The target is an in-plane stress of -8.263 GPa for Fe (bcc). A deviation of up to 0.800 GPa is acceptable. We change the biaxial strain in the (001) plane and calculate with PBE in VASP 6.6.1. Keep in mind that only a few settings are available. They are -3, -1.5, +1.5 and +3 %.

The first run is at +1.5 %. It gives 4.319 GPa. The current value is too high. Here the physics helps, since more stretching needs more tensile stress. The next setting is therefore -1.5 %. It gives -4.624 GPa. Let us use a straight line through the last two results. It suggests about -2.7 %. The closest setting we can run is -3 %. The result there is -8.473 GPa. This value lies within the tolerance. The search ends after three runs.